One candidate at a time, PBEsol calculations in VASP 6.6.1 give the density of 13 crystals of three elements, until one reaches 7.3 g/cm³ within 0.3 g/cm³. The mean atomic mass of each candidate is already known and listed below.

```
candidate	mean atomic mass (u)
Y4InN5 (R-3m)	54.05
AlIn3P4 (P-4m2)	61.92
HfWB2 (Amm2)	95.99
ScCdSn (P-62m)	92.03
InB2N3 (C2/m)	29.74
MoTe3O12 (Pmmm)	41.92
HfRuN2 (P-3m1)	76.89
Sr3SiO (Imma)	61.39
AlHO2 (Pnnm)	15.00
NbMoSi2 (R-3m)	61.26
CdSnAs2 (R-3m)	95.24
Zr5AuSn3 (P6_3/mcm)	112.14
YAlAs2 (P4/mmm)	66.43
```

Earlier results for crystals of three elements show that those with a higher mean atomic mass mostly have a higher density. This guides the choice among the candidates. The calculation for ScCdSn, the first candidate, gives 6.8 g/cm³. This is too low, so a crystal with a higher mean atomic mass is next: HfWB2, with 95.99 u. It gives 14.2 g/cm³. Since the value exceeds the target, CdSnAs2 follows, with a lower mean atomic mass of 95.24 u. It yields 7.1 g/cm³. The search ends with CdSnAs2: its value of 7.1 g/cm³ meets the target.